**Exercise: screening crystals of space group Pm for a chosen bulk modulus**

In this exercise I search 8 crystals of space group Pm for a bulk modulus of 142.07 GPa, within 4.00 GPa, calculating one candidate at a time with PET-MAD-S 1.6 in UPET 0.3.1.

From earlier calculations I already know the mean nearest-neighbour distance of every candidate:

| candidate | mean nearest-neighbour distance (Å) |
|---|---|
| Ga3Au2Ir2Sn3 | 2.5743 |
| AlGaIn2N4 | 1.9650 |
| Mg3In3Si2 | 2.7394 |
| TiTa2VC2 | 2.1068 |
| Y2GaBP4 | 2.2845 |
| Al6Cu3Pt | 2.4625 |
| ZrHf4TiN4 | 2.2406 |
| AlGa3In4AsN7 | 2.0243 |

To pick candidates, I rely on what earlier results show for crystals of space group Pm: those with a larger mean nearest-neighbour distance mostly have a lower bulk modulus.

Starting with Ga3Au2Ir2Sn3, I find 97.43 GPa. Since the value is too low, I move to Y2GaBP4, whose mean nearest-neighbour distance is smaller at 2.2845 Å. The result is 84.82 GPa. The rule of thumb fails for Y2GaBP4, whose result moved away from the target. Clearly mean nearest-neighbour distance does not decide everything. I continue. I need a higher value, so I go to a crystal with a smaller mean nearest-neighbour distance. For AlGa3In4AsN7, with 2.0243 Å, I get 142.60 GPa. This is the crystal I was after, which ends the search.